Which biaxial strain in its plane brings Ca2CuBr2O2 (single layer) to the wanted film height?

At which biaxial strain in its plane does the film height of Ca2CuBr2O2 (single layer) come to 5.947 Å, within 0.007 Å? We run r2SCAN calculations in the unnamed code to find out. At present the workflow accepts just the settings 0, +0.8, +1.6 and +2.4 %.

The first run, at 0 %, gives 6.004 Å.

At the outermost setting the first run gives a value that is too high. The remaining candidates all lie on one side, and the next run, with +0.8 %, gives 5.969 Å.

By a linear estimate, the target lies at about +1.30 %. The run at +1.6 %, the nearest available setting, gives 5.935 Å.

Between +0.8 % and +1.6 %, which sit next to each other among the available settings, the result crosses 5.947 Å without either run landing within the tolerance. The search reports +1.6 % as the closest, at 5.935 Å. Linear interpolation gives about +1.32 %.